# A target minimum direct gap among crystals that contain nitrogen

A minimum direct gap of 2.273 eV, within 0.100 eV, is wanted from one of 12 crystals that contain nitrogen. Calculations with r2SCAN in GPAW test the candidates one after another.

We already know the mean nearest-neighbour distances from earlier calculations. They are:

| candidate | structure | mean nearest-neighbour distance (Å) |
|---|---|---|
| Al2InAs2N | Imm2 | 2.260 |
| Ta3NbN4 | C2 | 2.213 |
| Sr2HgN2 | I4/mmm | 2.245 |
| AgNO3 | R-3c | 1.495 |
| InB3N4 | P-43m | 1.708 |
| Li3N | P6/mmm | 2.020 |
| ScAlN2 | P-6m2 | 2.034 |
| H4NF | P6_3mc | 1.141 |
| Ga5As3N2 | C2 | 2.132 |
| GaAlN2 | R3m | 1.907 |
| ScB3N4 | P-43m | 1.692 |
| ScAlN2 | P4/nmm | 2.008 |

In crystals that contain nitrogen, a larger mean nearest-neighbour distance tends to come with a smaller minimum direct gap. Earlier results show this, and it steers the next pick. Starting with GaAlN2, we obtain 3.209 eV. This lies above the target. We move to a larger mean nearest-neighbour distance and pick ScAlN2 (P-6m2) (2.034 Å). It gives 2.342 eV. This crystal fits. No further candidate is needed.